In this example we want to find the biaxial strain in the (001) plane at which the strain normal to the plane of Sc3CoC4 (Immm) comes to 0.6 %, within 0.1 %. We answer this with calculations using PBE in GPAW. Only -2, -1, +1 and +2 % are available as settings for the runs, and any answer must be chosen from among them.

We begin with a first run at -2 %, which gives 1.1 %.

Because the current value is too high, we need to push it the other way. Here a basic physical fact helps: a crystal that is stretched in a plane usually gets thinner across it. Following it, we choose -1 % and obtain 0.6 %.

The result lies within the tolerance, which means the search is finished. Reaching 0.6 % took two runs.